VASP calculations with PBEsol guide the search. The target is a density of 7.37 g/cm³ for LaLuAl2O6 (R32), within 0.01 g/cm³. We vary the strain along [0001] under uniaxial stress. We restrict the search to the settings we can compute, which are -1, 0, +1 and +2 %.

At 0 % the calculation gives 7.42 g/cm³. Here stretching a crystal usually lowers its density. Our result is too high, so +2 % is the sensible next step. It yields 7.32 g/cm³. A straight line through the last two runs reaches the target at about +1.0 %. The nearest available setting is +1 %. It gives 7.37 g/cm³. That is close enough to 7.37 g/cm³, and we stop here after three runs.